### Target Young's modulus: a search among crystals of space group Cmmm that contain palladium

Search over 13 crystals of space group Cmmm that contain palladium. Target Young's modulus: 128.5 GPa within 5.0 GPa. Each candidate is a separate PET-OMat-S calculation in UPET. The following table gives the volume per atom of each candidate. All values come from earlier calculations.

```
candidate  volume per atom (Å³)
FeNiPdPt                  13.63
In3Ni2Pd                  18.73
MnPd7                     15.16
Pd2Ir                     14.96
AlIn3Pd2                  21.38
FeCoPd2                   13.56
LaPd2Pt3                  18.91
Ni9PdPt2                  12.08
CoNiPdPt                  13.38
CrNiPdPt                  13.43
CaZn3Pd2                  17.89
Ni3Pd                     12.05
Co2PdPt                   13.36
```

For crystals of space group Cmmm that contain palladium, earlier results link volume per atom and Young's modulus. A larger volume per atom mostly means a lower Young's modulus. The next candidate is chosen on that basis.

Candidate 1 is CrNiPdPt. The calculated Young's modulus is 219.9 GPa.

Too high. So the next pick has a larger volume per atom. CaZn3Pd2, with 17.89 Å³, gives 98.1 GPa.

The result is below the target. MnPd7 has a smaller volume per atom (15.16 Å³) and is tried next. It gives 130.4 GPa.

This is the crystal that was looked for. The search ends here.